We want to find the pressure at which TiNbMo2N4 (Cm) has a density of 7.90 g/cm³, give or take 0.01 g/cm³. To get there, we run PBE in SIESTA. Keep in mind that the choices are 0, 1.5, 3 and 4.5 GPa. We can't do a run at any other setting.

The first run, at 0 GPa, gives 7.81 g/cm³.

The value so far is too low, and we know that pressure raises the density. That points us to 3 GPa, which gives 7.90 g/cm³.

This is close enough to 7.90 g/cm³, within the tolerance, so the search is done after two runs.